### Finding the share of Sb replaced by P that gives AlSb (zinc blende) a chosen volume per atom

We want to find the share of Sb replaced by P at which AlSb (zinc blende) has a volume per atom of 26.91 Å³, with a tolerance of 0.40 Å³. To do this, we run PBEsol calculations in VASP at several settings. Runs were not possible at arbitrary settings. We could use 0, 25, 50, 75 and 100 % and no others.

A first run at 100 % returns 20.47 Å³. With the starting setting at one extreme and its result too low, the remaining options all lay in one direction. Following that direction, 50 % was run next and gave 24.56 Å³. The last two runs define a straight line, and it meets the target at about 21 %. Since 25 % is the nearest setting we can use, we run there and find 26.85 Å³. That is close enough to the target of 26.91 Å³, and no further runs were needed. In total the search took three runs.